Calculations with PBEsol in VASP were used to determine the biaxial strain in the (010) plane for which Fe3Co8Pd (P2/m) reaches a volume per atom of 11.12 Å³, within 0.01 Å³. The available runs are restricted to -2, -1, 0, +1 and +2 %, and intermediate settings were not computed.

The first run, at 0 %, gives 10.98 Å³.

Given that stretching a crystal usually gives it more volume, a value that is too low points toward +2 %, and the run there gave 11.12 Å³.

This meets the target: at +2 % the value is 11.12 Å³, after two runs in total.